# Searching crystals of two elements for a crystal with a given density

This report follows a search among 17 crystals of two elements. The target is a density of 5.0 g/cm³ within 0.4 g/cm³, and we calculate each candidate with BLYP+D4 in VASP 6.6.1. Below, we list the mean atomic mass of each candidate, available before the search.

```
candidate    structure  mean atomic mass (u)
HfN          rock salt                  96.2
MnSb         NiAs type                  88.3
BaS          rock salt                  84.7
NdTe       zinc blende                 135.9
ScF3         ReO3 type                  25.5
GaP           wurtzite                  50.3
BiS          CsCl type                 120.5
MoS2             P-3m1                  53.4
NiO          rock salt                  37.3
SiC             P6_3mc                  20.0
GaN           wurtzite                  41.9
PbSe         rock salt                 143.1
PbF2          fluorite                  81.7
WSi2            I4/mmm                  80.0
CuPd         CsCl type                  85.0
TaSi2           P6_422                  79.0
Cu3Au       Cu3Au type                  96.9
```

Among crystals of two elements, a higher mean atomic mass mostly goes with a higher density, according to earlier results. The search uses this to pick candidates.

Our first calculation, for MnSb, yields a density of 7.4 g/cm³.

The last value lies above the target, so the next candidate needs a lower mean atomic mass. We choose MoS2 (53.4 u), which gives 5.1 g/cm³.

The result identifies this crystal as the one sought, which completes the search.